# Share of Ca replaced by Sr required for a target bulk modulus in CaS (rock salt)

The aim is to find the share of Ca replaced by Sr at which the bulk modulus of CaS (rock salt) reaches 61.80 GPa, within 0.50 GPa. This is determined from PET-OMAD-S calculations in UPET 0.3.1. The available settings are limited to 0, 25, 50, 75 and 100 %.

Starting at 100 %, the result is 51.40 GPa.

Starting from an extreme setting gave a value that is too low. That leaves settings on one side only, and the next run, with 50 %, gives 56.12 GPa.

The change was in the right direction but too small. A run further on, at 25 %, gives 56.64 GPa.

The last step went the right way but not far enough, so the next run is at 0 %. It gives 61.65 GPa.

The value falls inside the tolerance, which ends the search.

Runs described in this section are collected below in the order they were carried out.

```
share replaced (%)  bulk modulus (GPa)
100                              51.40
50                               56.12
25                               56.64
0                                61.65
```